Among 10 crystals of space group P-6m2, we look for one with a Young's modulus of 245.1 GPa, within 20.0 GPa. Each candidate is calculated in turn with LDA in the unnamed plane-wave code. Previous calculations supply the following values of volume per atom:

```
candidate,volume per atom (Å³)
GaN,12.693
HfWN2,10.567
AlGaIn2O6,10.911
Al3Cd,17.097
Y2Te2Se,33.648
B2PN,11.837
Sc2CdSnO6,12.639
Y2Te2S,31.956
BN,8.657
WMo2C3,10.047
```

The choice of candidate follows a pattern seen earlier for crystals of space group P-6m2. Where the volume per atom is larger, the Young's modulus is mostly lower.

1. We begin with GaN. Its Young's modulus comes out as 125.5 GPa.
2. To raise the result, we choose BN, whose volume per atom of 8.657 Å³ is smaller. The calculation gives 239.2 GPa.

This result lies within the tolerance, which identifies the crystal being searched for.